Which of 8 crystals with the zinc-blende structure has a maximum zone-centre phonon frequency without LO shift of 562 cm⁻¹, within 20 cm⁻¹? To answer this, the maximum zone-centre phonon frequency without LO shift is computed with PET-OMAD-S, using UPET 0.3.1, for one candidate at a time. For each candidate, the bulk modulus has already been calculated. These values are given in the table that follows.

| candidate | bulk modulus (GPa) |
|---|---|
| SnC | 128.0 |
| SiC | 212.6 |
| BN | 363.7 |
| LiI | 14.6 |
| MgO | 118.3 |
| TiN | 203.7 |
| InAs | 54.2 |
| BeSe | 75.8 |

Earlier results for crystals with the zinc-blende structure indicate that the bulk modulus and the maximum zone-centre phonon frequency without LO shift mostly rise together. Candidates with a higher bulk modulus are therefore expected to have a higher maximum zone-centre phonon frequency without LO shift. The search begins with BN, and the calculation gives 1025 cm⁻¹. The result lies above the target, so the search turns to SnC, whose bulk modulus of 128.0 GPa is lower. Its calculated value is 554 cm⁻¹. This crystal meets the target of 562 cm⁻¹ within the tolerance, and the search ends after two runs.